## Finding the thickness of a film with (100) faces that gives NbWSi4 (C2/m) a chosen surface energy

The surface energy of NbWSi4 (C2/m) is to be brought to 2.042 J/m², within 0.003 J/m², by varying the thickness of a film with (100) faces. Each run is a PET-MAD-S 1.6 calculation in UPET. Only the settings 4, 8, 12.1 and 16.1 Å are available for runs.

The first run, at 4 Å, gives 1.931 J/m². With the first run at the edge of the range already too low, the remaining candidates all lie on one side. The next is 8 Å, with 2.024 J/m². The last step went the right way but not far enough. The next run, at 12.1 Å, gives 2.036 J/m². The change was in the right direction but too small, so the next run is further on, at 16.1 Å. It gives 2.043 J/m². This meets the target: 16.1 Å gives 2.043 J/m², after four runs.